Which strain along [100] under uniaxial stress brings the uniaxial stress of Cu2ZnSnSe4 (I-42m) to 0.3 GPa? We accept results within 0.1 GPa. Each run is done with UPET at the PET-MAD-S 1.6+D3(BJ) level. Runs are only possible at -1.6, -0.8, +0.8 and +1.6 %.

Run 1 is at -0.8 % and gives -0.3 GPa.
The search stands at a value that is too low. It is known that more stretching needs more tensile stress. Following that, the next setting is +1.6 %. It gives 0.7 GPa.
Drawing a straight line through the last two results gives about +0.64 %. The next run is at +0.8 %, the nearest option. The result is 0.3 GPa.
That is close enough to 0.3 GPa. We stop after three runs.